## Finding the biaxial strain in the (100) plane that gives Sr4LiMg (I422) a chosen density

The question here is at which biaxial strain in the (100) plane the density of Sr4LiMg (I422) reaches 2.404 g/cm³, within 0.006 g/cm³. I answered it with MACE-MPA-0 calculations in MACE. Runs are possible only at the following settings: -1.5, 0, +1.5 and +3 %.

The search begins at 0 %. Here the result is 2.445 g/cm³. So far the result is too high. Since stretching a crystal usually lowers its density, the next setting should be +1.5 %. The run with +1.5 % gives 2.405 g/cm³. The result matches 2.404 g/cm³ within the tolerance. So the search stops after two runs.